This search determines the share of N replaced by P that brings the lattice parameter c of Hf5CN4 (I4/m) to 4.9016 Å (tolerance 0.0300 Å). Each run is a PBE calculation in CP2K. Runs are available only at 0, 25, 50, 75 and 100 %.

Run 1 at 25 %: 4.7213 Å. This is too low, and one run does not show which way to go, so a second run is made at 75 %. It gives 5.0136 Å. A linear estimate from the last two runs puts the target near 56 %. The closest setting available is 50 %, and it yields 4.9007 Å. The result matches the target of 4.9016 Å within the tolerance, so the search stops after three runs.